Which of 12 crystals of space group P3m1 has an elastic constant C11 of 227 GPa, within 10 GPa? To answer this, the elastic constant C11 of one candidate after another is calculated with MACE-MPA-0 in MACE.

For each candidate, the volume per atom has been computed before. The following table lists these values.

| candidate | volume per atom (Å³) |
|---|---|
| ZrNbWC3 | 11.524 |
| InAuPd2Sn | 20.048 |
| CuAg2Bi | 20.831 |
| Al3In3AsP5 | 23.960 |
| MnCoNi | 11.420 |
| Al2In4PN5 | 15.717 |
| NbVN | 12.058 |
| Si20SnC3 | 18.431 |
| CoNiPd | 12.672 |
| AuPd3SnBi | 18.878 |
| Al3GaPN3 | 12.752 |
| LiYTeO | 21.205 |

The search is guided by a trend seen in earlier results for crystals of space group P3m1, where a larger volume per atom mostly comes with a lower elastic constant C11.

1. The search starts with ZrNbWC3. Its calculated elastic constant C11 is 525 GPa.
2. The value is above the target. The next candidate therefore has a larger volume per atom: LiYTeO, at 21.205 Å³, gives 86 GPa.
3. A straight line through the last two results puts the target at a volume per atom of about 18.096 Å³. Of the candidates left, Si20SnC3 (18.431 Å³) comes nearest, and it gave 123 GPa.
4. To raise the value toward the target, we move to a smaller volume per atom with Al2In4PN5, whose volume per atom is 15.717 Å³. Its result is 172 GPa.
5. Joining the last two results with a straight line points to a volume per atom of about 12.671 Å³. Among those still untried, CoNiPd (12.672 Å³) is nearest, and its result is 320 GPa.
6. The result lies above the target, so the next choice is Al3GaPN3, with a larger volume per atom of 12.752 Å³. This gives 230 GPa.

This crystal is therefore the one that was looked for, and the search ends here.